Task: among 14 crystals of space group P-3m1, locate one whose effective electron mass lies within 0.020 mₑ of 0.120 mₑ. Each candidate gets its own PBE calculation in FLEUR MaX-R8.1.

Below, the table gives each candidate with its minimum direct gap from earlier calculations.

```json
[
  {"candidate": "Y2InN3", "minimum direct gap (eV)": 2.009},
  {"candidate": "KTlBr2", "minimum direct gap (eV)": 3.240},
  {"candidate": "AlInCu2O4", "minimum direct gap (eV)": 1.201},
  {"candidate": "YIn2N3", "minimum direct gap (eV)": 0.797},
  {"candidate": "RbAg3O2", "minimum direct gap (eV)": 1.397},
  {"candidate": "Ge3Te2S", "minimum direct gap (eV)": 0.367},
  {"candidate": "KTlCl2", "minimum direct gap (eV)": 3.702},
  {"candidate": "ScAlCu2O4", "minimum direct gap (eV)": 2.268},
  {"candidate": "ScGaCu2O4", "minimum direct gap (eV)": 1.342},
  {"candidate": "Ag3IBr2", "minimum direct gap (eV)": 0.789},
  {"candidate": "Ag3Br2Cl", "minimum direct gap (eV)": 0.989},
  {"candidate": "KTlI2", "minimum direct gap (eV)": 2.970},
  {"candidate": "YGa2N3", "minimum direct gap (eV)": 1.396},
  {"candidate": "K3IBr2", "minimum direct gap (eV)": 3.690}
]
```

Among crystals of space group P-3m1, a larger minimum direct gap mostly goes with a larger effective electron mass, according to earlier results. The search uses this to pick candidates. First candidate: KTlI2. Its effective electron mass comes out at 0.381 mₑ. The result lies above the target. Next is ScAlCu2O4, whose minimum direct gap is smaller (2.268 eV), and it yields 0.591 mₑ. ScAlCu2O4 goes the wrong way despite its minimum direct gap. The minimum direct gap alone does not decide the outcome, and the search goes on. Since the value is too high, we try YIn2N3, which has a smaller minimum direct gap (0.797 eV). Result: 0.117 mₑ. That settles it. This crystal is the one sought, found after three runs.